**Tuning the volume per atom of ZrTe (NiAs type) by share of Te replaced by Se**

The question is which share of Te replaced by Se brings the volume per atom of ZrTe (NiAs type) to 21.446 Å³, within 0.200 Å³. Each run uses HISS+SOC in the unnamed code. Only the settings 0, 33.3, 50, 83.3 and 100 % are available for runs.

The search starts at 100 % and gets 19.503 Å³. The first run used the extreme setting and gave a value that is too low, so only settings on one side remain. The next is 50 %, which gives 21.566 Å³. That is close enough to 21.446 Å³, within tolerance, so no further run is made. By interpolation, about 52.9 % would give exactly 21.446 Å³.